### Search over share of F replaced by H for a wanted bulk modulus of LiF (rock salt)

It was to be found at which share of F replaced by H the bulk modulus of LiF (rock salt) comes to 48 GPa, within 1 GPa. For this, calculations were run with PET-OMAD-S in UPET 0.3.1. Runs can only be carried out at the following settings: 0, 33.3, 50, 83.3 and 100 %.

At 100 %, the first run gave 37 GPa.

Since the first run already used an extreme setting and its value came out too low, the search could only continue in one direction. The next run was made at 83.3 %, which gave 48 GPa.

The tolerance is met by this value, so the search was concluded.